# Share of Ir replaced by Ni needed for a given density in Ir (fcc)

Which share of Ir replaced by Ni gives Ir (fcc) a density of 22.06 g/cm³, to within 0.70 g/cm³? PBE runs in CP2K settle this. The accessible settings are limited to 0, 25, 50, 75 and 100 %.

First run: 50 %, giving 16.34 g/cm³. Since the value is too low and the direction is not yet known, the next run is at 75 %. It gives 12.87 g/cm³.

The last two runs give a linear estimate of about 9 %. At 0 %, the nearest available setting, the result is 22.14 g/cm³. The target 22.06 g/cm³ is met within the tolerance, and the search ends.

All runs described above, in the order they were made:

```
share replaced (%)  density (g/cm³)
50                            16.34
75                            12.87
0                             22.14
```